# Tuning the shear modulus of ZnGeP2 (I-42d) by share of P replaced by Sb

For ZnGeP2 (I-42d), the question is which share of P replaced by Sb gives a shear modulus of 56 GPa, with a tolerance of 1 GPa. The runs use r2SCAN in the unnamed code. Calculations are available only at 0, 25, 50, 75 and 100 %.

The search begins at 75 %, which gives 36 GPa. Too low so far. A second run at 50 % is needed to see which way to go, and it gives 40 GPa. Going further in the same direction, the next run is at 25 %, which gives 47 GPa. The last step helped but fell short, so 0 %, further on, comes next. It yields 55 GPa. Since the value is now within the tolerance, no further runs are needed. The search took four runs in all.